Which of 13 films that contain lanthanum has a surface energy of 1.111 J/m², to within 0.050 J/m²? To answer this, the surface energy is calculated for one candidate at a time, with PET-MAD-S 1.6 in UPET.

The following table shows the mean nearest-neighbour distance of the candidates, as found in earlier calculations.

```
candidate,crystal structure,film,mean nearest-neighbour distance (Å)
LaRu2P2(101),I4/mmm,3.8 Å,2.4338
LaAs2(001),P2_1/c,20.3 Å,2.6675
LaB6(110),Pm-3m,5.9 Å,1.8633
Th3LaZn2(110),Fmm2,9.7 Å,2.9765
LaTe(001),rock salt,12.8 Å,3.1920
LaBi(110),rock salt,14.1 Å,3.2489
LaAl3Ag(100),I4mm,8.7 Å,2.7217
Sr2LaTaAs4(100),C2/m,21.4 Å,2.7953
LaRh2B2C(100),I4/mmm,3.9 Å,1.8670
LaIrSi3(100),I4mm,6.4 Å,2.5282
LaMgAg2(110),Heusler,7.6 Å,3.0078
LaCuSb2(100),P4/nmm,8.7 Å,2.7853
LaAl4(100),I4/mmm,4.3 Å,2.7435
```

The choice is guided by earlier results for films that contain lanthanum, in which those with a larger mean nearest-neighbour distance mostly have a lower surface energy.

First, LaRu2P2(101) is calculated, giving 1.683 J/m².

The result is above the target. We therefore move to a larger mean nearest-neighbour distance and take Sr2LaTaAs4(100) (2.7953 Å), which gives 1.294 J/m².

From the last two results, a straight line suggests a mean nearest-neighbour distance of about 2.9654 Å. The remaining candidate closest to this is Th3LaZn2(110) (2.9765 Å), giving 1.141 J/m².

The result fits the target, so this is the crystal in question. In all, three runs were made.